### B4SbAsP2 (Pmm2): adjusting strain along [001] under uniaxial stress to reach a chosen maximum zone-centre phonon frequency without LO shift

Using MACE-MPA-0 in MACE 0.3.16, we look for the strain along [001] under uniaxial stress at which the maximum zone-centre phonon frequency without LO shift of B4SbAsP2 (Pmm2) comes to 539.92 cm⁻¹, with a tolerance of 0.90 cm⁻¹. Only the settings -1, 0, +1 and +2 % are open to us for calculations.

The first run, at 0 %, gives 552.66 cm⁻¹.

Because the result is too high and one run gives no direction, we add a run at +2 %, which yields 540.29 cm⁻¹. This meets the target of 539.92 cm⁻¹ within the tolerance, and the search finishes after two runs.